H2C9S2N2Cl2 (P-1): setting the change in volume per atom through the choice of pressure

To find the pressure at which H2C9S2N2Cl2 (P-1) has a change in volume per atom of −3.437 % (within 0.300 %), I ran a series of r2SCAN+D3(BJ) calculations in the unnamed code. The available settings are limited to 0.5, 1, 1.5 and 2 GPa, so the answer has to be taken from among these.

At 2 GPa, the calculation gives −9.746 %. Since the starting point was an extreme setting and the result was too low, the search can only move in one direction. The next candidate is 1.5 GPa, and it yields −8.087 %.

Drawing a straight line through the two most recent points puts the target near 0.10 GPa, so the next run is at 0.5 GPa, the closest setting available, and it yields −3.425 %. The result is within the tolerance, which ends the search after three runs.